The density of ThRh2 (P6_3/mmc) is to reach 13.27 g/cm³, within 0.02 g/cm³, by a suitable choice of pressure. Calculations with r2SCAN in the unnamed plane-wave code find it. The search is restricted to 0, 1.5, 3, 4.5 and 6 GPa, since no other settings can be run.

Run 1, at 0 GPa, gives 12.80 g/cm³. Because pressure raises the density, a result that is too low calls for 1.5 GPa next. It gives 12.93 g/cm³.

A straight line through the last two runs reaches the target at about 5.4 GPa. The nearest available setting is 6 GPa, which gives 13.27 g/cm³. The result meets the target 13.27 g/cm³ within the tolerance, so no further run is needed.